## Searching films with (0001) faces for a crystal with the wanted density of states near the Fermi level

You want to know which of 11 films with (0001) faces comes to a density of states near the Fermi level of 0.85 states/eV per atom, give or take 0.05 states/eV per atom. I work through them one at a time with LDA in Quantum ESPRESSO. The table below lists the mean nearest-neighbour distance of each candidate from earlier calculations.

```
candidate     crystal structure                    film  mean nearest-neighbour distance (Å)
Ru(0001)                    hcp                  10.7 Å                                2.569
MnW3(0001)                 R-3m                   3.6 Å                                2.335
Ru3Mo(0001)            P6_3/mmc                   6.4 Å                                2.572
Ti(0001)                    hcp                  20.4 Å                                2.747
AlCoW(0001)              P3_112                   6.4 Å                                2.428
La(0001)                      –  9 Å, La at the surface                                3.508
LiHg3(0001)            P6_3/mmc                   4.7 Å                                3.015
Mo2P2O(0001)               R-3m                   6.2 Å                                2.034
LaY2(0001)                    –   9 Å, Y at the surface                                3.444
LaY(0001)                     –  12 Å, Y at the surface                                3.382
Ti2O3(0001)                R-3c                  11.5 Å                                1.926
```

I let earlier results for films with (0001) faces guide the choice. In those, the density of states near the Fermi level is mostly higher where the mean nearest-neighbour distance is larger.

My first calculation is for Ru(0001) and gives 1.13 states/eV per atom. That is too high, so I take a crystal with a smaller mean nearest-neighbour distance next: MnW3(0001), whose mean nearest-neighbour distance is 2.335 Å. It gives 1.06 states/eV per atom. The value is too high. Next is Mo2P2O(0001), with a smaller mean nearest-neighbour distance of 2.034 Å, and it gives 0.96 states/eV per atom. Since the result lies above the target, I pick Ti2O3(0001), whose mean nearest-neighbour distance is smaller at 1.926 Å. It gives 0.85 states/eV per atom. This meets the target 0.85 states/eV per atom within the tolerance, and the search ends with this crystal.